For PdPt (P4/mmm), the biaxial strain in the (001) plane that gives a volume per atom of 15.487 Å³, within 0.008 Å³, is sought here with PET-OMat-S in UPET 0.3.1. The accessible settings are limited to -0.75, 0, +0.75 and +1.5 %, and no intermediate values can be run.

A first run at 0 % yields 15.386 Å³.

At this stage the value is too low. Given that stretching a crystal usually gives it more volume, +1.5 % is the setting to try next, and it gives 15.488 Å³.

The search is complete, since this value is within the tolerance.

An interpolation between the runs places exactly 15.487 Å³ at about +1.485 %.